This section searches 12 crystals of space group R-3m that contain tantalum for a formation energy of 0.22 eV/atom, within 0.04 eV/atom. Calculations are done individually with Quantum ESPRESSO, using PBEsol. The following table lists the candidates with their mean atomic masses, which are known beforehand.

\begin{tabular}{lr}
\hline
candidate & mean atomic mass (u) \\
\hline
Ta2Nb2WB5 & 78.56 \\
TiTaC2 & 63.21 \\
Ta3W2C5 & 97.06 \\
ZrTaC2 & 74.05 \\
HfTaC2 & 95.87 \\
Ta7Cu6 & 126.76 \\
Ta5Al2C3 & 99.47 \\
TiTa2B6 & 52.74 \\
Ta4NbC5 & 87.68 \\
Ta4Nb3C7 & 77.61 \\
ZrTa & 136.09 \\
Ta2VMoC4 & 69.60 \\
\hline
\end{tabular}

The selection uses a trend from earlier results for crystals of space group R-3m that contain tantalum: where the mean atomic mass is higher, the formation energy is mostly higher. First run: Ta2VMoC4, with a formation energy of -0.44 eV/atom. Since the value is below the target, Ta7Cu6 is chosen next for its higher mean atomic mass of 126.76 u. It yields 0.00 eV/atom. The result falls short of the target. The next candidate has a higher mean atomic mass: ZrTa (136.09 u), which gives 0.24 eV/atom. The result matches the target, which identifies this crystal as the one sought and ends the search.